One candidate at a time, r2SCAN0 runs in VASP 6.6.1 look for a crystal among 9 crystals of space group R3 with a minimum direct gap of 7.80 eV, within 0.10 eV. Before these calculations, the crystal structures had been relaxed with PBEsol.

Already known for all candidates is the mean atomic mass:

```
candidate   mean atomic mass (u)
TiZn2SnO6                   39.3
Sc2AlGaO6                   28.3
Y2ScInO6                    43.4
Mg2HfSnO6                   44.2
Mg2SiSnO6                   29.1
LiTa2AgO6                   57.3
AlGaIn2O6                   42.2
Sc2AlGaSe6                  66.0
AlFe2BiO6                   44.4
```

For crystals of space group R3, earlier results suggest that the minimum direct gap is mostly smaller where the mean atomic mass is higher, so the choice follows the mean atomic mass.

The search starts with TiZn2SnO6, which gives 5.72 eV.

The result is too low. Next comes Sc2AlGaO6, whose mean atomic mass is lower (28.3 u). It gives 7.80 eV.

This crystal is the one the search was looking for.